## Matching a target transverse speed of sound among crystals that contain copper

The aim is to find, among 10 crystals that contain copper, one with a transverse speed of sound of 2.53 km/s, give or take 0.03 km/s. Candidates are calculated one by one with EAM in LAMMPS.

The mean atomic mass of each candidate is already known and is listed below.

```
candidate   structure  mean atomic mass (u)
Al2Co2Cu         R-3m                 47.08
CoCuAu2          C2/m                129.10
Ti2Cu2Ag          R3m                 66.14
Ti4CoNiCu2     P2_1/m                 54.52
CoNiCu           Imm2                 60.39
Ti2Al3Cu           Cm                 40.04
CoNi2Cu          C2/m                 59.97
Fe5Cu3         I4/mmm                 58.73
CuPd3            Cmmm                 95.70
Ni2Cu7          P-31m                 62.47
```

Among crystals that contain copper, a higher mean atomic mass has mostly gone with a lower transverse speed of sound in earlier results. That is used here to pick candidates.

1. Candidate one is Ti4CoNiCu2, and it gives 2.40 km/s.
2. Below target. Next is Al2Co2Cu, chosen for its lower mean atomic mass (47.08 u), and it gives 2.50 km/s.

That is a match, which ends the search after two runs.